Problem: find the biaxial strain in the (100) plane for which the volume per atom of SiO2 (rutile) is 8.115 Å³, within 0.020 Å³. Method: calculations with PBE+D4, carried out in CP2K 2026.2. The available settings are -2, -1, 0, +1 and +2 %, and no other values can be run.

We start at 0 %. The result is 7.921 Å³.
The value so far is too low. Since stretching a crystal usually gives it more volume, the next setting to try is +2 %, which gives 8.101 Å³.
No more runs are needed, since this result is within the tolerance of the target.